Mean nearest-neighbour distance of Cu3SbS4 (I-42m) as a function of biaxial strain in the (001) plane

At which biaxial strain in the (001) plane does the mean nearest-neighbour distance of Cu3SbS4 (I-42m) reach 2.2690 Å, within 0.0008 Å? Calculations with LDA in CP2K answer this question. At present, runs can be set up at -0.75, 0, +0.75 and +1.5 % only.

The search begins at 0 %, which gives 2.2714 Å.

Because stretching a crystal usually moves its atoms apart, a value that is too high calls for a move toward -0.75 %. The run there gives 2.2676 Å.

The search ends without a match. Between -0.75 % and 0 %, which are neighbours among the available settings, the target of 2.2690 Å is bracketed, yet both results miss the tolerance. The nearer one belongs to -0.75 % (2.2676 Å), and linear interpolation puts the target at about -0.47 %.